This section searches 12 crystals that contain boron for a mean nearest-neighbour distance of 2.5701 Å within 0.0200 Å. Each candidate is calculated in turn with LDA in SIESTA.

We start from the known mean atomic mass of the candidates, listed below.

| candidate | mean atomic mass (u) |
|---|---|
| LiSn2B4 (Amm2) | 41 |
| InB2P3 (Fmm2) | 38 |
| Ta2WB6 (R-3m) | 68 |
| Mg3BN3 (P4/mmm) | 18 |
| Hf2BO (R-3m) | 96 |
| B2PN (R3m) | 17 |
| Ga3In4BSb8 (P3m1) | 103 |
| Ti6BC3 (Amm2) | 33 |
| Al2B3N5 (C2) | 16 |
| In4B3P7 (Cm) | 51 |
| MnCoNi2B4 (Pm) | 34 |
| FeCoNi2B4 (Pm) | 34 |

Among crystals that contain boron, a higher mean atomic mass mostly goes with a larger mean nearest-neighbour distance, according to earlier results. The search uses this to pick the next candidate.

1. For the first candidate, Hf2BO, the calculation yields 2.2973 Å.
2. The result is too low. A higher mean atomic mass points to Ga3In4BSb8, with 103 u, and the calculation gives 2.5694 Å.

With this value within the tolerance, the search has found its crystal after two runs.